### Screening films with (110) faces that contain cadmium for a set value of work function

Candidates from a set of 12 films with (110) faces that contain cadmium are calculated in turn, with PBE in VASP 6.6.1, until one has a work function within 0.060 eV of 3.559 eV.

For each candidate, the mean nearest-neighbour distance is already available from previous calculations.

<table>
<tr><th>candidate</th><th>crystal structure</th><th>film</th><th>mean nearest-neighbour distance (Å)</th></tr>
<tr><td>NaTl3Cd2(110)</td><td>–</td><td>8 Å, Cd at the surface</td><td>3.2877</td></tr>
<tr><td>MgCd(110)</td><td>–</td><td>8 Å, Cd at the surface</td><td>2.9796</td></tr>
<tr><td>Ti2Cd(110)</td><td>I4/mmm</td><td>4.1 Å</td><td>2.7727</td></tr>
<tr><td>CaMg3Cd2(110)</td><td>–</td><td>8 Å, Ca at the surface</td><td>2.9668</td></tr>
<tr><td>Mg4CdAg5(110)</td><td>P4/mmm</td><td>7.1 Å</td><td>2.8499</td></tr>
<tr><td>CdO(110)</td><td>rock salt</td><td>11.8 Å</td><td>2.3317</td></tr>
<tr><td>Mg3ScCd2(110)</td><td>–</td><td>8 Å, Sc at the surface</td><td>2.9995</td></tr>
<tr><td>Li2Mg2Cd(110)</td><td>–</td><td>9 Å, Cd at the surface</td><td>2.9657</td></tr>
<tr><td>Mn2CdO3(110)</td><td>–</td><td>9 Å, Cd at the surface</td><td>2.0959</td></tr>
<tr><td>CdTe(110)</td><td>rock salt</td><td>10.7 Å</td><td>2.9579</td></tr>
<tr><td>LiInCdNi(110)</td><td>F-43m</td><td>4.5 Å</td><td>2.6538</td></tr>
<tr><td>Na3Y3InCd2Ag3(110)</td><td>–</td><td>8 Å, Cd at the surface</td><td>3.0900</td></tr>
</table>

In earlier results for films with (110) faces that contain cadmium, the mean nearest-neighbour distance and the work function mostly move in opposite directions: a larger mean nearest-neighbour distance comes with a smaller work function. The search uses this.

The calculation for LiInCdNi(110), the first candidate, yields 3.759 eV. A value above the target calls for a larger mean nearest-neighbour distance. The choice is Ti2Cd(110), whose mean nearest-neighbour distance is 2.7727 Å, and its result is 3.580 eV. This is the crystal sought. The search ends after two runs.